The task is to find the biaxial strain in its plane at which NiCl2 (single layer) has an ionisation energy of 7.25 eV, allowing a deviation of 0.02 eV. To do so, we perform calculations with r2SCAN in the unnamed plane-wave code. Only the settings -1.2, 0, +1.2 and +2.4 % are available for the calculations.

At 0 %, the calculated value is 7.31 eV.

This is too high. Since a single run does not tell us in which direction to go, we make a second run at +2.4 %, which gives 7.49 eV.

Assuming a straight line through the two most recent points, we expect the target at about -0.8 %. The run at -1.2 %, the nearest available setting, gives 7.22 eV.

The results for -1.2 % and 0 % bracket the target of 7.25 eV, and there is no setting between them. Neither result lies within the tolerance. The best we can report is -1.2 %, which gives 7.22 eV, together with a linear estimate of about -0.8 % for the setting that would meet the target.